This section looks for the biaxial strain in the (001) plane that brings the maximum zone-centre phonon frequency without LO shift of Mg4Te3S (Cm) to 309 cm⁻¹ within 1 cm⁻¹. Each run is an r2SCAN calculation in the unnamed code. Calculations are limited to this set: -1.5, -0.75, 0, +0.75 and +1.5 %.

Our starting point is +0.75 %, with a result of 305 cm⁻¹. We are below the target and do not yet know which way to go, so we also run at −0.75 %. That gives 313 cm⁻¹. Drawing a straight line through the last two results, the target lies near 0.00 %. The nearest available setting, 0 %, gives 309 cm⁻¹. That falls within the tolerance, so the search is finished.